**Searching crystals that contain gallium for a wanted maximum zone-centre phonon frequency without LO shift**

This section looks for a crystal among 12 crystals that contain gallium whose maximum zone-centre phonon frequency without LO shift is 876.2 cm⁻¹, give or take 10.0 cm⁻¹. Candidates are calculated one by one with MACE-MPA-0 in MACE. The bulk modulus of every candidate is already known from earlier calculations. The table below collects these values.

```
candidate   structure  bulk modulus (GPa)
AlGa3S6            R3               88.10
YSc2GaN4       I4/mmm              176.10
GaInCu2O4       P-3m1              129.01
Ga7SbAs3N3        R3m               67.63
Sc2Ga2As3N     I4/mmm               92.15
Al7GaNi4          R3m              106.22
GaIn2Sb2P       I-4m2               49.67
Y2GaTlO6           R3              137.43
Sc3Ga2InN6         Cm              194.74
Sc5GaN6         P-6m2              155.66
Lu3GaO6            R3              157.75
V4AlGaB4         Cmmm              238.25
```

For crystals that contain gallium, a higher bulk modulus has mostly gone along with a higher maximum zone-centre phonon frequency without LO shift in earlier results. That trend guides which candidate to try. We begin with YSc2GaN4, whose maximum zone-centre phonon frequency without LO shift comes out as 504.6 cm⁻¹. The last result is too low, which points to a crystal with a higher bulk modulus. For V4AlGaB4, with 238.25 GPa, we get 872.0 cm⁻¹. This is the crystal we were looking for, so the search stops here.